Among 11 crystals that contain tellurium, the search looks for one whose transverse speed of sound comes to 1.541 km/s, give or take 0.070 km/s, calculating candidates one by one with SevenNet-l3i5 in SevenNet 0.13.0. What earlier calculations tell us about the mean nearest-neighbour distance of the candidates is summarised in this table.

| candidate | structure | mean nearest-neighbour distance (Å) |
|---|---|---|
| BiSbTe3 | Cc | 2.9252 |
| Mg5TeS4 | I4/m | 2.5416 |
| In3AuP2Te2 | P-4m2 | 2.6659 |
| ZnCdHgTe3 | Imm2 | 2.7830 |
| MgZnCdTe3 | P3m1 | 2.7639 |
| Sn4TeS7 | R3m | 2.6338 |
| ZnCuTe2 | P3m1 | 2.5908 |
| Th4As3PTe4 | I-42m | 3.0735 |
| CrCoTe2 | P-3m1 | 2.6955 |
| HfTeO4 | Cmmm | 2.1175 |
| Ga2CuAgTe2S2 | C2 | 2.4515 |

Among crystals that contain tellurium, the mean nearest-neighbour distance and the transverse speed of sound tend to move in opposite directions in earlier results, so a larger mean nearest-neighbour distance points to a lower transverse speed of sound. This helps decide where to look.

First in line is CrCoTe2, with a calculated transverse speed of sound of 2.014 km/s.

Since the value is above the target, the search moves to a crystal with a larger mean nearest-neighbour distance, namely BiSbTe3 (2.9252 Å), which gives 0.888 km/s.

On a linear estimate from the last two results, the target lies at a mean nearest-neighbour distance near 2.7920 Å. ZnCdHgTe3, with 2.7830 Å, is the closest of the remaining crystals and gives 1.511 km/s.

That falls inside the tolerance, so this is the crystal the search set out to find.